## Finding a target band gap among crystals that contain gallium

Sought here is a crystal among 11 crystals that contain gallium with a band gap of 2.770 eV, within 0.200 eV. Values come from HSE06 in VASP 6.6.1, one candidate at a time. Relaxation of the structures had been done with PBE ahead of these runs.

Listed below: the known mean atomic mass of all candidates.

| candidate | structure | mean atomic mass (u) |
|---|---|---|
| Ga3InB4O12 | R32 | 28.0 |
| Sc2GaInN4 | P-42m | 41.3 |
| Ga2In2SbAs3 | R3m | 89.5 |
| GdGaO3 | R-3c | 55.0 |
| AlGa3O6 | R3 | 33.2 |
| La2AlGaSe6 | R3 | 84.8 |
| Ga4BiAs3 | P-4m2 | 89.1 |
| AlGaInP3 | Cm | 50.7 |
| GaInAsP | Pm | 72.6 |
| CsGaS2 | C2/c | 66.7 |
| Al4Ga3As7 | R3m | 60.1 |

For crystals that contain gallium, a higher mean atomic mass has mostly gone with a smaller band gap in earlier results. The choice is guided by that.

First up: Al4Ga3As7, with a band gap of 1.645 eV.

Since the result falls short of the target, AlGaInP3 follows, with a lower mean atomic mass of 50.7 u, and yields 2.273 eV.

From the last two results, a straight line points to a mean atomic mass near 43.3 u. Running Sc2GaInN4, at 41.3 u, gives 2.618 eV.

That matches the target of 2.770 eV, so this is the crystal the search was looking for. Total: three runs.